Matching the mean nearest-neighbour distance of HfSi2 (Cmcm) to a goal through the share of Hf replaced by Zr

At what share of Hf replaced by Zr does the mean nearest-neighbour distance of HfSi2 (Cmcm) come to 2.5596 Å, within 0.0007 Å? Calculations with PBEsol in the unnamed plane-wave code answer this. The available settings are limited to 0, 25, 50, 75 and 100 %.

Our first try is at 0 %, which gives 2.5515 Å. The first run already used a setting at one end of the range, and its result came out too low. That leaves only the settings on one side, so the next run uses 50 %, which gives 2.5550 Å. That moved toward the target without reaching it. The next run is further on, at 75 %, and gives 2.5600 Å. That is within the tolerance, so the search ends here.

The table below lists all the runs described above, in the order in which they were made.

```
share replaced (%)  mean nearest-neighbour distance (Å)
0                                                2.5515
50                                               2.5550
75                                               2.5600
```